At what biaxial strain in the (001) plane does the density of YScGaAu (P-43m) come to 8.21 g/cm³, within 0.01 g/cm³? Calculations with PET-OMAD-S in UPET will settle this. We should keep in mind that runs can only be made at the following settings: -1.6, -0.8, 0, +0.8 and +1.6 %.

At 0 %, the starting point, the result is 8.14 g/cm³. The value so far is too low. Since stretching a crystal usually lowers its density, the next setting should lie on the side this indicates, and so we take -1.6 %, which gives 8.21 g/cm³. The result is close enough to the target of 8.21 g/cm³, and no further runs are needed.